Among 12 crystals of space group Pn-3m, one with a volume per atom of 21.601 Å³ (tolerance 0.700 Å³) is sought. Each candidate is calculated separately, PET-OMat-S in UPET.

Candidates with their known mean atomic mass:

```
candidate  mean atomic mass (u)
Sn3As2                      101
Al2NiCu5                     54
Hg2S                        144
Co2Si3Ge                     46
Na2O                         21
Hg3As2                      150
MgCd3Ge2                     84
Cu3As2                       68
Ag2O3                        53
Mg3Sb2                       63
Zn3Sb2                       88
Mg3P2                        27
```

For crystals of space group Pn-3m, earlier results link mean atomic mass and volume per atom: where the mean atomic mass is higher, the volume per atom is mostly larger as well. This sets the order of the search.

1. First candidate: MgCd3Ge2, volume per atom 23.627 Å³.
2. Above target. Next is Mg3Sb2, with a lower mean atomic mass of 63 u: 29.802 Å³.
3. The rule of thumb fails for Mg3Sb2: its result moved away from the target. So mean atomic mass is not the only factor. The search goes on. To bring the value down, Mg3P2 is chosen for its lower mean atomic mass (27 u). Result: 21.800 Å³.

That is within the tolerance around the target of 21.601 Å³, so this crystal is the answer. The search took three runs.